The question is which of 14 films with (010) faces has a minimum direct gap of 2.83 eV, within 0.10 eV. I calculated the minimum direct gap for one candidate at a time, with PBEsol in the unnamed plane-wave code. I looked up the mean nearest-neighbour distance for each candidate in earlier calculations. The table below lists them.

```json
[
  {"candidate": "ZnGaAgSe3(010)", "crystal structure": "Cm", "film": "6.0 Å", "mean nearest-neighbour distance (Å)": 2.4039},
  {"candidate": "InBiS2(010)", "crystal structure": "P2_1/m", "film": "11.1 Å", "mean nearest-neighbour distance (Å)": 2.5753},
  {"candidate": "KCSN(010)", "crystal structure": "Pbcm", "film": "13.1 Å", "mean nearest-neighbour distance (Å)": 1.7132},
  {"candidate": "NbAlO4(010)", "crystal structure": "Pnc2", "film": "6.9 Å", "mean nearest-neighbour distance (Å)": 1.8258},
  {"candidate": "CaZrS3(010)", "crystal structure": "Pnma", "film": "7.4 Å", "mean nearest-neighbour distance (Å)": 2.5176},
  {"candidate": "GaIn2AsP2(010)", "crystal structure": "Cc", "film": "6.2 Å", "mean nearest-neighbour distance (Å)": 2.4175},
  {"candidate": "Li2O(010)", "crystal structure": "Pnma", "film": "6.2 Å", "mean nearest-neighbour distance (Å)": 1.8590},
  {"candidate": "RbTlTe(010)", "crystal structure": "Pnma", "film": "7.7 Å", "mean nearest-neighbour distance (Å)": 3.2084},
  {"candidate": "NbVO5(010)", "crystal structure": "Cm", "film": "7.4 Å", "mean nearest-neighbour distance (Å)": 1.7317},
  {"candidate": "Ge4Sn2Te3Se3(010)", "crystal structure": "Cm", "film": "12.5 Å", "mean nearest-neighbour distance (Å)": 2.6889},
  {"candidate": "Ba2LaTaO6(010)", "crystal structure": "C2/m", "film": "9.1 Å", "mean nearest-neighbour distance (Å)": 2.1400},
  {"candidate": "BaZnF4(010)", "crystal structure": "Cmc2_1", "film": "21.8 Å", "mean nearest-neighbour distance (Å)": 2.0985},
  {"candidate": "Sc5Al5In10As4N16(010)", "crystal structure": "–", "film": "8 Å, As at the surface", "mean nearest-neighbour distance (Å)": 2.0310},
  {"candidate": "MgHgS2(010)", "crystal structure": "Cm", "film": "10.3 Å", "mean nearest-neighbour distance (Å)": 2.4328}
]
```

For films with (010) faces, earlier results link the two properties in opposite directions. Those with a larger mean nearest-neighbour distance mostly have a smaller minimum direct gap. I picked candidates on that basis. The search began with Li2O(010). That gives 2.58 eV. The value is too low. Next came NbAlO4(010), with a smaller mean nearest-neighbour distance of 1.8258 Å. That gives 2.83 eV. That matches the target of 2.83 eV. The search ends with this crystal, after two runs.